The question here is what biaxial strain in the (0001) plane brings the band gap of HfS2 (CdI2 type) to 1.58 eV, within 0.01 eV. Runs with HSE06 in VASP are used to find it. All crystal structures in this set come from an earlier relaxation with PBE+D3(BJ). The settings covered by the runs are -1, -0.5, 0, +0.5 and +1 %. No other settings can be checked with this data.

Starting at 0 %, the calculation gives 1.62 eV. This is too high. With one run it is not yet clear which way to go, so a second run is made at +0.5 %. It gives 1.64 eV. Drawing a straight line through the last two results puts the target near −1.00 %. The closest setting that can be used is −1 %, and it gives 1.54 eV. A linear estimate from the last two runs gives about −0.40 %. The next run is therefore at −0.5 %, the nearest available setting, and the result is 1.58 eV. This meets the target of 1.58 eV within the tolerance. The search took four runs in total.